The aim was to find which of 10 crystals of three elements had a density of 8.39 g/cm³, within 0.30 g/cm³. The density was calculated with PBEsol in GPAW for one candidate at a time.

For all candidates, the mean atomic mass was available beforehand. The values are listed below.

| candidate | mean atomic mass (u) |
|---|---|
| MgScGa (half-Heusler) | 46 |
| In4AuPt (R-3m) | 142 |
| Pb4Se3S (Pmm2) | 137 |
| Ta4Co7Ge6 (Im-3m) | 92 |
| NbAlO4 (Pmn2_1) | 31 |
| PbSb2O6 (P-31m) | 61 |
| TiMo3N4 (P-3m1) | 49 |
| CsMoO3 (cubic perovskite) | 55 |
| WMoN (R3m) | 98 |
| LuInAg2 (Heusler) | 126 |

In earlier results for crystals of three elements, crystals whose mean atomic mass was higher mostly also had a higher density. Candidates were chosen with this in mind. For In4AuPt, the first candidate, the calculated density was 10.62 g/cm³. As the value exceeded the target, the next candidate was LuInAg2, whose mean atomic mass was lower at 126 u. The result was 10.70 g/cm³. The result for LuInAg2 moved away from the target, contrary to the rule of thumb, which showed that the mean atomic mass was not the only factor. To lower the result, a candidate with a lower mean atomic mass was selected, namely Ta4Co7Ge6 (92 u). It gave 11.67 g/cm³. For Ta4Co7Ge6, the result moved in the wrong direction, so the mean atomic mass alone did not determine the outcome. To lower the result, a candidate with a lower mean atomic mass was selected, namely TiMo3N4 (49 u). It gave 8.38 g/cm³. With this result the search was complete, as the crystal met the target.